# Target effective hole mass within crystals of space group R-3m

Goal: find which of 9 crystals of space group R-3m has an effective hole mass of 0.280 mₑ, within 0.030 mₑ. The effective hole mass is calculated for one candidate at a time with rVV10 in VASP. From earlier calculations, band gap for each candidate is as follows.

| candidate | band gap (eV) |
|---|---|
| GeBiSbTe4 | 0.4 |
| Sc2SnTe4 | 0.4 |
| SnS2 | 1.0 |
| KYS2 | 2.2 |
| RbYS2 | 2.2 |
| MgSc2Se4 | 1.4 |
| GeBi2Te4 | 0.5 |
| YTlS2 | 1.5 |
| GeSn3I8 | 1.6 |

The choice follows earlier results for crystals of space group R-3m: those with a larger band gap mostly have a larger effective hole mass as well.

The first candidate is GeBi2Te4. Its effective hole mass comes out as 0.108 mₑ. To raise the result, the next crystal has a larger band gap: MgSc2Se4, at 1.4 eV. Its calculation gives 1.365 mₑ. The value lies above the target. A smaller band gap is called for, and SnS2, at 1.0 eV, gives 0.748 mₑ. Search closed without a match. The results so far and the search rule put the wanted band gap between 0.5 eV and 1.0 eV, but no untried candidate falls in that range. Closest: GeBi2Te4, at 0.108 mₑ.